## Screening crystals that contain carbon for their band gap

The task here is to find, among 12 crystals that contain carbon, a crystal whose band gap is 8.7 eV within 0.3 eV. Each candidate is calculated in turn with PBE0@PBE in GPAW. The crystal structures used here had been relaxed beforehand with r2SCAN.

The known values of the mean atomic mass for all candidates are collected in the table below.

| candidate | structure | mean atomic mass (u) |
|---|---|---|
| CO2 | I-42d | 15 |
| NaBC | P6_3/mmc | 15 |
| Si7GeC8 | P3m1 | 23 |
| CaAl2C2 | P-3m1 | 24 |
| SnC | P3m1 | 65 |
| SrC2 | I4/mmm | 37 |
| Si2CO6 | C222 | 18 |
| Ca4CBr4 | I4/mmm | 55 |
| SnP2H5CI3 | Amm2 | 48 |
| LaCBrN2 | P2_1/m | 52 |
| CaC2 | C2/c | 21 |
| HfSiC2 | P6_3mc | 58 |

Earlier results for crystals that contain carbon show that those with a higher mean atomic mass mostly have a smaller band gap. We use this to guide the choice among the candidates. Our first calculation is for Si7GeC8, and the result is 3.5 eV. Too low. Following the rule of thumb, we move to a lower mean atomic mass and calculate CO2 (15 u), which gives 10.8 eV. A straight line through the last two results puts the target at a mean atomic mass of about 17 u. Of the candidates left, Si2CO6 comes nearest, at 18 u, and it gives 8.8 eV. Since the result falls within the tolerance, the search ends with this crystal.